Calculations with the unnamed plane-wave code, using PBEsol, are performed candidate by candidate in order to find which of 10 crystals of space group P-1 has a formation energy of -2.72 eV/atom, within 0.10 eV/atom.

The table below lists the volume per atom of each candidate, taken from calculations carried out previously.

```
candidate,volume per atom (Å³)
Zr2SiSnO8,11.23
Si4GeSn,22.49
V2NiO6,10.49
TiV2MoO8,10.19
TaVO5,11.02
TaVSe5,21.09
Al2AgAu,16.67
LuAgAs4O12,14.04
TaVS5,18.28
HfTi2VO8,10.69
```

Which candidate to try is decided with reference to crystals of space group P-1, for which earlier work shows that a larger volume per atom is mostly accompanied by a higher formation energy.

First in line is Si4GeSn, with a calculated formation energy of 0.05 eV/atom.

To lower the result, a candidate with a smaller volume per atom is needed, and Zr2SiSnO8 (11.23 Å³) is calculated next, giving -2.75 eV/atom.

As the value lies within the tolerance of the target, this crystal is the one sought, found after two runs.